The aim here is to find the biaxial strain in the (0001) plane for which GaInAsP (P3m1) has a density of 4.91 g/cm³, within 0.02 g/cm³, using PET-OMAD-S calculations in UPET. Runs are limited to -2.4, -1.2, 0, +1.2 and +2.4 %, and no intermediate settings are available.

At −2.4 %, the starting point, the result is 5.19 g/cm³. Physically, stretching a crystal usually lowers its density. As the value so far is too high, the next run was made with 0 %, which yields 5.01 g/cm³. A linear estimate from the last two results places the target near +1.3 %. We therefore run at +1.2 %, the closest available setting, and obtain 4.92 g/cm³. With this, the target of 4.91 g/cm³ is met within the tolerance, and the search stops here.